Among 13 tin-doped crystals, we look for one with a substitution energy of 5.9 eV ± 0.3 eV. Candidates are calculated one by one with r2SCAN in the unnamed code.

The distance to the site's neighbours of every candidate is known from earlier calculations and listed below.

```
candidate   crystal structure                             defect  mean distance to neighbours (Å)
AgPt3              Cu3Au type         Sn-doped, cell of 32 atoms                            2.811
YSc4InN6                   Cm         Sn-doped, cell of 24 atoms                            2.270
Al2CoAg                P4/mmm         Sn-doped, cell of 32 atoms                            2.581
MgCdSi2As4                I-4         Sn-doped, cell of 40 atoms                            2.668
Nb4Al3                 P6/mmm         Sn-doped, cell of 28 atoms                            2.876
Hf3Ti3C2N4                 Cm         Sn-doped, cell of 36 atoms                            2.225
Hf5NbC6                 P-3m1         Sn-doped, cell of 48 atoms                            2.326
Ti2NbN3                I4/mmm         Sn-doped, cell of 30 atoms                            2.136
GaTeCl                      –  Sn-doped, sheet, cell of 36 atoms                            2.397
GaBi              zinc blende         Sn-doped, cell of 32 atoms                            2.637
AlPt2                    Pnma         Sn-doped, cell of 24 atoms                            2.755
Al3NiCuPt                 R3m         Sn-doped, cell of 24 atoms                            2.760
Ti3In                P6_3/mmc         Sn-doped, cell of 24 atoms                            2.936
```

Earlier results for tin-doped crystals show that those with a larger distance to the site's neighbours mostly have a lower substitution energy. This guides the choice.

The search starts with Sn-doped MgCdSi2As4, which yields 1.9 eV.

This is too low, so the next candidate has a smaller distance to the site's neighbours: Sn-doped Hf3Ti3C2N4, at 2.225 Å. It gives 6.2 eV.

The result meets the target, so this crystal ends the search.